The aim here is to find the biaxial strain in the (001) plane at which the in-plane stress of Zn2CoAg (P4/mmm) equals -0.48 GPa to within 0.07 GPa. The calculations use PET-MAD-S 1.6 as implemented in UPET 0.3.1. Calculations are available only at -1, -0.5, +0.5 and +1 %.

The search starts at -0.5 %, where the result is -0.31 GPa.

So far the value is too high. It is known that more stretching needs more tensile stress. The next run accordingly used -1 % and obtained -0.67 GPa.

The neighbouring settings -1 % and -0.5 % give results on either side of -0.48 GPa, both outside the tolerance. No setting in the search satisfies it. The best available is -0.5 %, with -0.31 GPa, while a linear estimate puts the target at about -0.74 %.